**The band gap of crystals that contain hafnium: a screening study**

We search 10 crystals that contain hafnium for a crystal whose band gap is 3.61 eV to within 0.20 eV. Each candidate is calculated separately with LDA, using GPAW 26.7.0. The atomic positions and cell shapes had already been relaxed with r2SCAN, not with the method used for these calculations. The following table lists the candidates together with their known mean atomic mass.

| candidate | mean atomic mass (u) |
|---|---|
| BaSr2Hf3O9 (P4/mmm) | 66 |
| HfTi2Pb3O9 (Pm) | 69 |
| Hf5Cd (P-62m) | 167 |
| ZrHf3O8 (P2/m) | 63 |
| Hf2SiGeO8 (I-4m2) | 49 |
| Zr3Hf5N8 (P2/m) | 80 |
| SrHfSi3O9 (P-6c2) | 35 |
| ZrHf2NbO8 (P-42m) | 56 |
| HfTiN2 (C2/m) | 64 |
| HfSiO4 (I4_1md) | 45 |

Earlier results for crystals that contain hafnium show that those with a higher mean atomic mass mostly have a smaller band gap, and we use this to guide the choice.

The first candidate is HfTi2Pb3O9, and its band gap comes out as 1.90 eV.

Because the last result is too low, the next choice is SrHfSi3O9, a crystal with a lower mean atomic mass (35 u). It gives 4.64 eV.

From a straight line through the two most recent results, the target corresponds to a mean atomic mass of about 48 u. The closest remaining crystal is Hf2SiGeO8 (49 u), with a result of 4.80 eV.

This goes against the rule: Hf2SiGeO8 is further from the target, not closer. The mean atomic mass evidently does not decide everything, and the search goes on. Because the last result is too high, the next choice is BaSr2Hf3O9, a crystal with a higher mean atomic mass (66 u). It gives 3.54 eV.

The result is within the tolerance, so this is the crystal we were looking for.